### Dependence of the band gap of Li5BrCl4 (Immm) on the biaxial strain in the (010) plane

The question here is which biaxial strain in the (010) plane gives Li5BrCl4 (Immm) a band gap of 9.30 eV, within 0.01 eV. It is answered by a series of GLLB-SC calculations in GPAW. Structural relaxation was done separately, with PBEsol, before the properties were calculated. Calculations are available only at the settings -1.2, 0, +1.2 and +2.4 %.

A first calculation at 0 % gives a value of 9.28 eV. This is too low. A single run does not show which way the setting should move, so a second run is made at +2.4 %. It gives 9.20 eV.

Moving the setting this way made the result worse, so the next run is placed on the other side, at -1.2 %, where it gives 9.31 eV. The result falls within the tolerance, which ends the search after three runs. Between the runs, an interpolated estimate gives about -0.80 % as the setting for exactly 9.30 eV.